We look for the biaxial strain in the (111) plane at which RuGe (P2_13) has a density of 9.44 g/cm³. A deviation of up to 0.03 g/cm³ is accepted. Each run is a PBE calculation with CP2K 2026.2. Only the settings -2, -1, 0, +1 and +2 % are available for runs.

The search begins at 0 %, with a result of 9.71 g/cm³.

The search stands at a value that is too high. It is known that stretching a crystal usually lowers its density. Following that, the next setting is +2 %. It gives 9.44 g/cm³.

That is within the tolerance of the target. The search ends here.